### Reaching a target strain normal to the plane in ZnCd5Se3S3 (P3m1) by adjusting the biaxial strain in the (0001) plane

We seek the biaxial strain in the (0001) plane at which ZnCd5Se3S3 (P3m1) has a strain normal to the plane of 0.40 %, to within 0.08 %. The answer comes from PBE+D4 calculations run in CP2K. No settings other than -1, -0.5, +0.5 and +1 % can be run.

The search begins at +0.5 %, which yields -0.42 %. So far the value is too low. The relevant fact is that a crystal that is stretched in a plane usually gets thinner across it. Accordingly, -0.5 % is tried next. Its result is 0.42 %. With this value the target is reached within the tolerance. The search is complete.